For FeC5O5 (C2/c), the pressure is sought at which the lattice parameter a equals 11.5190 Å, with a tolerance of 0.0200 Å. The values are obtained from calculations with rVV10 in the unnamed code. Calculations can be performed only at the following settings: 0, 0.5, 1 and 1.5 GPa.

The first run, at 1 GPa, gives 11.2837 Å. The result so far is too low. The relation that pressure usually shortens the lattice parameters determines the side on which the search continues, and the calculation at 0 GPa yields 11.5246 Å. With this result the target of 11.5190 Å is met within the tolerance, and the search is complete. Interpolating between the calculated points, the target of exactly 11.5190 Å would be reached at approximately 0.023 GPa.